Searching crystals that contain boron for a wanted shear modulus

Sought is a crystal among 10 crystals that contain boron whose shear modulus lies within 5.00 GPa of 29.72 GPa. Calculations use MACE-MPA-0 in MACE 0.3.16, one candidate after another. From earlier calculations, the candidates have the volumes per atom shown in the table.

| candidate | structure | volume per atom (Å³) |
|---|---|---|
| Lu2Co5RuB4 | Cmmm | 11.08 |
| Al2B2Sb2AsP | R3m | 20.46 |
| InTlB2O6 | R-3 | 11.42 |
| BAs | zinc blende | 13.88 |
| InB4Sb4P | I-4 | 19.30 |
| VMoB4 | Pmmm | 8.29 |
| AuB3O6 | C2 | 12.32 |
| FeCoB2 | Cc | 7.75 |
| Ta3B2C | Amm2 | 11.90 |
| Fe2CuPtB4 | Pm | 8.90 |

Since earlier results for crystals that contain boron mostly pair a larger volume per atom with a lower shear modulus, this trend directs the search. The search begins with FeCoB2, which gives 150.12 GPa. Too high. Next is BAs, chosen for its larger volume per atom of 13.88 Å³, and it gives 78.93 GPa. By a linear estimate from the last two results, the target lies at a volume per atom near 18.12 Å³. Closest among the rest is InB4Sb4P, at 19.30 Å³, which gives 32.36 GPa. Here the crystal meets the target of 29.72 GPa, and no further candidates need checking.